The task is to find, among 8 crystals of space group C2/m, a crystal with a maximum zone-centre phonon frequency without LO shift of 239 cm⁻¹ within 4 cm⁻¹. We use vdW-DF-cx in SIESTA and treat the candidates one by one. The following table lists the mean atomic mass of each candidate, which is known beforehand.

```json
[
  {"candidate": "AgAsBr4", "mean atomic mass (u)": 83.73},
  {"candidate": "InS", "mean atomic mass (u)": 73.44},
  {"candidate": "AgAuPd2", "mean atomic mass (u)": 129.42},
  {"candidate": "As2Se3", "mean atomic mass (u)": 77.35},
  {"candidate": "InSe", "mean atomic mass (u)": 96.90},
  {"candidate": "ZrHfSe4", "mean atomic mass (u)": 97.60},
  {"candidate": "LiAsBr4", "mean atomic mass (u)": 66.91},
  {"candidate": "Al4Ni3", "mean atomic mass (u)": 40.57}
]
```

The choice of the next candidate follows a trend seen in earlier results for crystals of space group C2/m: a higher mean atomic mass mostly comes with a lower maximum zone-centre phonon frequency without LO shift.

For AgAsBr4, our first candidate, the calculation yields 222 cm⁻¹.

The value lies below the target. We therefore choose As2Se3, with a lower mean atomic mass of 77.35 u, and obtain 241 cm⁻¹.

This crystal matches the target 239 cm⁻¹ and ends the search after two runs.